At which pressure does the mean nearest-neighbour distance of GaSbTeSe2 (R3m) reach 2.779 Å, within 0.003 Å? We answer this with rev-vdW-DF2 calculations in VASP. No setting other than 0, 2, 4 and 8 GPa can be sampled.

A first calculation at 0 GPa returns 2.798 Å. The value obtained so far is too high. It is known that pressure usually brings the atoms closer together, so the search moves to 2 GPa and obtains 2.779 Å. No further adjustment is required, as this result meets the tolerance.